At what pressure does the volume per atom of AlRu (CsCl type) reach 13.64 Å³, to within 0.02 Å³? We answer this with calculations using RPBE in SIESTA. Only the settings 0, 2.5, 5 and 7.5 GPa can be computed. Intermediate values are not available.

Starting at 0 GPa, the result is 13.80 Å³. It is known that pressure lowers the volume per atom. With the present result too high, that points us towards 5 GPa, and the calculation there gives 13.45 Å³. From a linear estimate, about 2.3 GPa should hit the target. The closest available setting is 2.5 GPa, and its result is 13.63 Å³. We are within the tolerance, so the search is complete.